Screening crystals with the rock-salt structure for a target Debye temperature

I search 9 crystals with the rock-salt structure for a Debye temperature of 404 K, within 8 K, calculating each candidate in turn with MACE-MPA-0 in MACE 0.3.16.

Earlier calculations provide the mean nearest-neighbour distance for all candidates, as follows.

| candidate | mean nearest-neighbour distance (Å) |
|---|---|
| CrN | 2.053 |
| EuTe | 3.263 |
| AuS | 2.636 |
| GeS | 2.728 |
| GeO | 2.393 |
| SnTe | 3.199 |
| YBi | 3.175 |
| GaAs | 2.666 |
| ScAs | 2.746 |

In earlier results for crystals with the rock-salt structure, the Debye temperature mostly went down when the mean nearest-neighbour distance went up. This guides the search. The search begins with GeS. Its Debye temperature is 334 K. The result is below the target. Next is AuS, with a smaller mean nearest-neighbour distance of 2.636 Å, which gives 198 K. With AuS the result went the wrong way, which shows that the mean nearest-neighbour distance is not the only factor. I carry on. Since the result lies below the target, I choose a candidate with a smaller mean nearest-neighbour distance. It is CrN (2.053 Å), and the result is 399 K. This is the crystal I was looking for, so the search ends here.